## Which of the crystals of space group Cm meets the minimum optical phonon frequency requirement

We search 11 crystals of space group Cm for a minimum optical phonon frequency of 47.12 cm⁻¹ within 3.00 cm⁻¹, running PET-OMat-S in UPET 0.3.1 on one candidate after another. For each candidate, the bulk modulus is known from earlier calculations and appears in the following table.

| candidate | bulk modulus (GPa) |
|---|---|
| SiSn3Pb2 | 34.87 |
| MgFeSe2 | 48.83 |
| AlNiCu | 142.00 |
| TaCo3Cu2 | 169.73 |
| AlInBAs3 | 70.99 |
| Cd5HgTe5S | 36.34 |
| GaMo4Se4S4 | 83.63 |
| Ta3Si5Ge | 168.16 |
| Sc3AlGaN5 | 189.90 |
| HfCrAs4 | 121.43 |
| Ta2MoSi5Ge | 176.83 |

Among crystals of space group Cm, those with a higher bulk modulus mostly have a higher minimum optical phonon frequency, according to earlier results. We use this to choose the next candidate. Starting with SiSn3Pb2, we obtain 20.38 cm⁻¹. Too low. The next choice is GaMo4Se4S4, with a higher bulk modulus of 83.63 GPa, and it returns 86.83 cm⁻¹. The straight line through the two latest results hits the target near a bulk modulus of 54.49 GPa. MgFeSe2, at 48.83 GPa, is the nearest remaining choice and returns 46.66 cm⁻¹. This crystal meets the target of 47.12 cm⁻¹, so the search ends after three runs.